The aim is to find, among 15 point defects in crystals that contain aluminium, a crystal whose substitution energy is -0.74 eV within 0.09 eV. Each candidate is calculated in turn with SevenNet-0 in SevenNet 0.13.0.

The table lists the change in volume per atom for each candidate, taken from earlier calculations.

| candidate | crystal structure | defect | change in volume (%) |
|---|---|---|---|
| CrAl2Fe | P4/mmm | Mo-doped, cell of 32 atoms | 1.5 |
| Hf8Al3Ge | P422 | In-doped, cell of 24 atoms | 1.5 |
| TiAlCu2 | Heusler | Ni-doped, cell of 32 atoms | -0.5 |
| AlInSbP | P-4m2 | Si-doped, cell of 32 atoms | 0.9 |
| Li9Al4 | C2/m | Hg-doped, cell of 26 atoms | 1.1 |
| Al3GaInN5 | R3m | Zn-doped, cell of 40 atoms | -1.4 |
| Ta2NbAl12W | Pmmm | Zn-doped, cell of 32 atoms | 0.0 |
| Cr2AlB2 | Cmmm | Ga-doped, +1% biaxial strain in the (100) plane, cell of 25 atoms | 0.0 |
| Al2Se3 | R3 | As-doped, cell of 40 atoms | 0.0 |
| AlGaB2N4 | P3m1 | O-doped, cell of 32 atoms | -1.9 |
| Al3Ga | Cmmm | Si-doped, cell of 32 atoms | -0.2 |
| AlGa5N6 | P3m1 | Cd-doped, cell of 48 atoms | 1.6 |
| AlGa4In3P8 | Pm | Zn-doped, cell of 32 atoms | 0.1 |
| GaAlAs2 | Cm | Hg-doped, cell of 36 atoms | 1.3 |
| Al3AsP2 | Cm | S-doped, cell of 24 atoms | -1.6 |

Within point defects in crystals that contain aluminium, change in volume per atom and substitution energy mostly rise together in earlier results, with a larger change in volume per atom giving a higher substitution energy. This guides which candidate comes next. First up is O-doped AlGaB2N4, with a result of -1.94 eV. Too low, so the search moves to a larger change in volume per atom. Si-doped Al3Ga, at -0.2 %, gives 0.38 eV. A straight line through the last two results puts the target at a change in volume per atom of about -1.0 %. Of those left, Zn-doped Al3GaInN5 comes nearest (-1.4 %), and it gives -0.02 eV. Too high, so the search moves to a smaller change in volume per atom. S-doped Al3AsP2, at -1.6 %, gives -0.71 eV. Its result matches the target of -0.74 eV within the tolerance, and the search stops after four runs.